# Tuning the phonon-limited electron mobility at 300 K in the strained plane of BN (zinc blende) by biaxial strain in the (001) plane

The task is to find the biaxial strain in the (001) plane at which BN (zinc blende) has a phonon-limited electron mobility at 300 K in the strained plane of 1400.96 cm²/(V s), to within 30.00 cm²/(V s). The calculations use PBEsol in Quantum ESPRESSO. For the mobility, the bands were fitted to HSE06 in VASP, and the electron–phonon couplings come from a GGA in Quantum ESPRESSO. The choice of settings is limited to -4.5, -3, -1.5 and 0 %.

The first run, at 0 %, gives 1144.91 cm²/(V s). The first result, taken at an end of the range, was too low. This leaves only one direction open. Running with -3 % gives 1419.13 cm²/(V s). The value is close enough to the target, so the search ends after two runs. Between the runs, the value of 1400.96 cm²/(V s) itself is reached at roughly -2.80 %.